## Search among crystals that contain aluminium for a given minimum optical phonon frequency

Which of the 13 crystals that contain aluminium has a minimum optical phonon frequency of 312.6 cm⁻¹, within 3.0 cm⁻¹, is found by calculating candidates in turn with PET-OMAD-S+D3(BJ) in UPET 0.3.1.

Earlier calculations give the volume per atom for each candidate, as listed below.

\begin{tabular}{lrr}
\hline
candidate & structure & volume per atom (Å³) \\
\hline
Al3In5P4N4 & P3m1 & 17.814 \\
GaAlP2 & R3m & 19.760 \\
Al2O3 & R-3c & 8.442 \\
Al2In4B2Sb3As5 & P1 & 23.938 \\
YAl2In2N5 & Cm & 13.384 \\
Al2PN & P3m1 & 14.568 \\
YScAl2N4 & R-3m & 10.225 \\
AlGa7As5P3 & Cm & 21.086 \\
Al4B3As6N & R3m & 16.504 \\
AlInSbP & Pmm2 & 26.070 \\
Al2SeS & P-3m1 & 21.873 \\
Al5AsP4 & R3m & 20.400 \\
Al4GaInN6 & Cm & 11.169 \\
\hline
\end{tabular}

The choice is guided by earlier results for crystals that contain aluminium: in these, a larger volume per atom mostly comes with a lower minimum optical phonon frequency. The search begins with Al4B3As6N, which gives 29.6 cm⁻¹. The last result is too low, so the next candidate has a smaller volume per atom: YScAl2N4, with 10.225 Å³. It gives 114.2 cm⁻¹. Since the value is below the target, we move to a smaller volume per atom and take Al2O3, whose volume per atom is 8.442 Å³. The result is 311.6 cm⁻¹. This crystal meets the target 312.6 cm⁻¹ within the tolerance, so it is the one sought. The search ends after three runs.